The target is an ionisation energy of 5.242 eV, within 0.050 eV. The candidates are 12 films with (010) faces that contain sulfur. Each is calculated in turn with r2SCAN in VASP 6.6.1. From earlier calculations we have the following band gaps.

```
candidate,crystal structure,film,band gap (eV)
ZnCu2GeSe2S2(010),Pmn2_1,13.2 Å,0.9
ZnCd2Hg3Te3S3(010),Cm,13.0 Å,0.8
ZnAsS(010),Pnma,7.4 Å,0.5
Cd4TeSeS2(010),Cm,4.3 Å,2.7
SrSO3(010),P2_1/m,5.3 Å,4.8
PbSO3(010),P2_1/m,8.0 Å,2.9
BiSI(010),Pnma,8.3 Å,2.4
Zn3SeS2(010),Imm2,5.8 Å,2.5
MgPbS2(010),Pmmn,17.1 Å,1.8
MgZn2CdS4(010),Cm,3.9 Å,3.5
NaHS(010),P2_1/m,9.0 Å,3.9
Cd5HgS6(010),Cm,12.6 Å,1.6
```

Among films with (010) faces that contain sulfur, a larger band gap mostly goes with a higher ionisation energy. Earlier results show this. We use it to pick the next candidate.

The search begins with MgZn2CdS4(010). It gives 6.584 eV.

Too high. The next candidate needs a smaller band gap. We take ZnAsS(010), at 0.5 eV. The result is 4.982 eV.

The last two results define a straight line. It reaches the target at a band gap of roughly 1.0 eV. The nearest candidate left is ZnCu2GeSe2S2(010), at 0.9 eV, which gives 5.023 eV.

A linear estimate asks for a band gap of about 3.0 eV. Of the remaining crystals, PbSO3(010) is nearest, with 2.9 eV. This gives 6.212 eV.

A straight line through the last two results puts the target at a band gap of about 1.3 eV. Among those left, Cd5HgS6(010) comes nearest, at 1.6 eV. It gives 6.103 eV.

Result: no crystal found. According to the rule that guided the search, the band gap should fall between 0.9 eV and 1.6 eV. The untried candidates all lie outside this range. The nearest value came from ZnCu2GeSe2S2(010), with 5.023 eV. In total, five runs were made.